The task is to find the share of N replaced by Se that brings the distance to the site's neighbours of ZrHfN2 (P-6m2) to 2.26 Å, within 0.02 Å, using PBEsol in VASP. Here the choice is fixed in advance: a run is possible at 0, 5.56, 12.5 and 25 % and at no other setting.

We start at 12.5 % and get 2.50 Å. Higher than we want. A single run can't show the direction, so we take 25 % next and get 2.74 Å. That step went the wrong way, so we go to the other side, 5.56 %, and get 2.46 Å. That went the right way but not far enough, so we go on to 0 %, which gives 2.26 Å. That is within the tolerance, so we stop.